For TaNbSi2 (R-3m), the pressure required for a mean nearest-neighbour distance of 2.512 Å within 0.003 Å is located by successive r2SCAN runs in GPAW 26.7.0. Calculations are available only at the following settings: 0, 4, 8 and 12 GPa.

An initial run at 0 GPa gives 2.567 Å. The result so far is too high. Given that pressure usually brings the atoms closer together, 8 GPa is chosen next and yields 2.530 Å.

From a straight line through the last two runs, the target lies at about 11.9 GPa. The run at 12 GPa, the closest available setting, gives 2.513 Å. This agrees with the target within the tolerance. The search ends after three runs.